### Worked example: choosing from crystals with the half-Heusler structure by minimum optical phonon frequency

The task is to find, among 11 crystals with the half-Heusler structure, a crystal whose minimum optical phonon frequency is 308 cm⁻¹ within 5 cm⁻¹. Each candidate is calculated in turn with PBEsol, using VASP.

From earlier calculations, the volume per atom of each candidate is already known, as listed below.

\begin{tabular}{lr}
\hline
candidate & volume per atom (Å³) \\
\hline
NbGaPt & 17.9 \\
NiCuPt & 14.2 \\
NbCoSn & 17.0 \\
VCoSi & 12.9 \\
VRuSi & 15.1 \\
LuNiSb & 19.7 \\
MgInSb & 28.7 \\
TiPtSn & 19.4 \\
NaAgO & 14.5 \\
CsKTe & 51.3 \\
SrMgGe & 28.2 \\
\hline
\end{tabular}

Earlier results for crystals with the half-Heusler structure show that those with a larger volume per atom mostly have a lower minimum optical phonon frequency. We use this to guide the choice.

The search opens with CsKTe, which gives 78 cm⁻¹.

The target has not been reached, and so the next choice is VCoSi, with a smaller volume per atom (12.9 Å³). This gives 309 cm⁻¹.

This is the crystal that meets the target of 308 cm⁻¹, and we stop after two runs.